Target: a lattice parameter a of 3.573 Å for BN (zinc blende), within 0.002 Å, set by pressure. Runs use r2SCAN in GPAW. Calculations are available only at 0, 4, 8, 12 and 16 GPa.

Starting at 0 GPa gives 3.608 Å. Because pressure usually shortens the lattice parameters, a value that is too high calls for a move to 4 GPa. That setting gives 3.596 Å.

A straight line through the last two runs reaches the target at about 11.7 GPa. The nearest available setting, 12 GPa, gives 3.573 Å. The target 3.573 Å is met within the tolerance, which ends the search after three runs.